**Selection of a crystal with a given minimum direct gap from crystals of space group P-3m1**

The task is to find, among 12 crystals of space group P-3m1, one whose minimum direct gap equals 0.63 eV within 0.06 eV. Each candidate is calculated in turn with GPAW at the SCAN level. The crystal structures were relaxed beforehand with PBE. The candidates are listed below together with their known mean atomic mass.

| candidate | mean atomic mass (u) |
|---|---|
| SrMg2As2 | 57 |
| Cs2TlPb3I9 | 149 |
| Rb2GeF6 | 40 |
| Mg2PbSe3 | 82 |
| BaCd2P2 | 85 |
| SrMg2Sb2 | 76 |
| SrMg2Bi2 | 111 |
| Sc2AlN3 | 26 |
| AlGaCu2O4 | 36 |
| Sc2GaN3 | 34 |
| ScGaCu2O4 | 38 |
| GaInCu2O4 | 47 |

In earlier results for crystals of space group P-3m1, the mean atomic mass and the minimum direct gap mostly change in opposite directions: a higher mean atomic mass is accompanied by a smaller minimum direct gap. The choice of candidates follows this trend. The search is begun with ScGaCu2O4, for which 1.74 eV is obtained. As the value lies above the target, SrMg2As2 is selected, having a higher mean atomic mass of 57 u. It gives 2.09 eV. With SrMg2As2, the distance to the target increases, so the mean atomic mass cannot be the only relevant quantity. The search is carried on. As the value lies above the target, BaCd2P2 is selected, having a higher mean atomic mass of 85 u. It gives 1.05 eV. Since the result is too high, a higher mean atomic mass is required. The candidate SrMg2Bi2 (111 u) gives 0.67 eV. The search is ended here, since this crystal is the one sought. It was found after four runs.